I sought the biaxial strain in the (111) plane at which the Fermi velocity of MnNi3 (Cu3Au type) comes to 2.60 ×10⁵ m/s with a tolerance of 0.01 ×10⁵ m/s, running PBE calculations in Quantum ESPRESSO at several settings. Before these calculations, I relaxed the structures with a different method, PBEsol. The available data are limited to the settings -0.5, 0, +0.5 and +1 %.

The run at 0 %, with which I began, gives 2.58 ×10⁵ m/s.

As the value is too low and its dependence on the setting is not yet known, I made a second run at +0.5 %. It gives 2.60 ×10⁵ m/s. This meets the target of 2.60 ×10⁵ m/s within the tolerance, which concludes the search.